Tuning the volume per atom of TiWO5 (I4mm) by pressure

The pressure at which the volume per atom of TiWO5 (I4mm) equals 16.827 Å³ within 0.100 Å³ is sought. Calculations are carried out with r2SCAN in GPAW 26.7.0. Only the settings 0, 4, 8, 12 and 16 GPa are available for runs.

Starting at 0 GPa, the first result is 17.319 Å³. The value obtained so far is too high. Since pressure lowers the volume per atom, the next run is made with 8 GPa, which gives 16.350 Å³. The last two runs are joined by a straight line, which meets the target at roughly 4.1 GPa. A run at 4 GPa, the nearest available setting, yields 16.824 Å³. The search therefore ends, the target of 16.827 Å³ having been reached within the tolerance after three runs.